Adjusting biaxial strain in the (0001) plane to reach a target band gap in ZnCd3S4 (P3m1)

This section finds the biaxial strain in the (0001) plane at which the band gap of ZnCd3S4 (P3m1) comes to 2.325 eV, within 0.006 eV, using calculations with HSE06@PBE in GPAW. The crystal structures had been relaxed with LDA before these calculations. Calculations are available only at -2.4, -1.2, 0, +1.2 and +2.4 %.

The search begins at 0 %, which gives 2.357 eV. This is above the target. One run does not show which way to go, so a second run is made at -2.4 %. It gives 2.262 eV. By a linear estimate from the last two runs, the target lies at about -0.8 %. The closest setting that can be used is -1.2 %, and it gives 2.321 eV. The result is within the tolerance, and with that the search is complete after three runs.